Goal: the strain along a shortest lattice vector under uniaxial stress at which the effective electron mass of Mo2SeS3 (single layer) reaches 0.49 mₑ, within 0.01 mₑ. Calculations with PBE in PySCF answer this. Relaxation of the structures was done earlier, with PBEsol. The available settings are limited to -1.6, -0.8, 0, +0.8 and +1.6 %.

We start at 0 % and obtain 0.51 mₑ. Too high. One point gives no direction, so the second run is at −1.6 %, giving 0.61 mₑ. The change went the wrong way. Going to the other side, at +0.8 %, gives 0.49 mₑ. The result meets the target of 0.49 mₑ within tolerance, and the search is complete.